The task is to find the strain along [100] under uniaxial stress at which Sr2TiNbO6 (P4/mmm) has a uniaxial stress of -2.1 GPa, within 0.5 GPa, using MACE-MPA-0 calculations in MACE 0.3.16. Not every setting is open to calculation. Runs can be carried out at -1.6, -0.8, +0.8 and +1.6 % only.

The first run, at -1.6 %, gives -5.0 GPa.

The result so far is too low, and physics points the way: more stretching needs more tensile stress. Moving accordingly to -0.8 % gives -2.4 GPa.

With that, the target of -2.1 GPa is met within the tolerance after two runs.